Calculations with SevenNet-0 in SevenNet 0.13.0, carried out for one candidate at a time, are used to find which of 12 films that contain indium has a surface energy of 0.30 J/m² within 0.04 J/m².

From earlier calculations, the candidates have the following values of mean nearest-neighbour distance.

```
candidate         crystal structure    film  mean nearest-neighbour distance (Å)
AlIn4Sb2P3(010)                 R3m   6.4 Å                                2.562
AlInO3(010)                      Cc   6.1 Å                                1.795
GaInCu2O4(11-20)              P-3m1   6.4 Å                                1.883
GaInN2(010)                  Pmc2_1  11.7 Å                                1.999
AlGaIn3P5(11-20)                R3m   6.1 Å                                2.432
AlInCu2O4(010)                 C2/m   6.1 Å                                1.872
InTe(001)                 rock salt   9.4 Å                                3.027
InAgSe2(110)                  I-42d   8.6 Å                                2.592
MnAlInCu(110)                  P4mm   8.4 Å                                2.585
In3SbAsP(11-20)                P3m1   4.4 Å                                2.635
Li2ScInO4(100)                I-4m2   4.2 Å                                2.111
NaInF4(11-20)                  R-3m   7.8 Å                                2.131
```

The choice of candidates rests on a trend seen in earlier results for films that contain indium, where a larger mean nearest-neighbour distance mostly comes with a lower surface energy.

Calculated first, MnAlInCu(110) has a surface energy of 0.91 J/m². As the result exceeds the target, the next candidate has a larger mean nearest-neighbour distance. This is InTe(001), at 3.027 Å, which gives 0.10 J/m². The value lies below the target. The search therefore moves to In3SbAsP(11-20), with a smaller mean nearest-neighbour distance of 2.635 Å, and obtains 0.32 J/m². This crystal is therefore the one sought, and the search ends.